Calculations with PBE+D3(BJ) in VASP 6.6.1 are used to track down the share of W replaced by Mo at which the density of WO2 (P6_3/mmc) comes to 9.697 g/cm³, allowing a margin of 0.200 g/cm³. Runs are available at 0, 25, 50, 75 and 100 % and at no other settings.

At 25 %, the opening run comes out at 9.287 g/cm³. Since the value is too low and the direction is not yet known, a second run is made at 75 %. It yields 7.247 g/cm³. Going that way made things worse, so the search switches sides and lands at 0 %, with a result of 10.293 g/cm³. No available setting delivers the target of 9.697 g/cm³ within the tolerance. It lies between the results of the neighbouring settings 0 % and 25 %, of which 25 % is closer at 9.287 g/cm³. Drawing a straight line between those two results suggests the target would be met at around 15 %.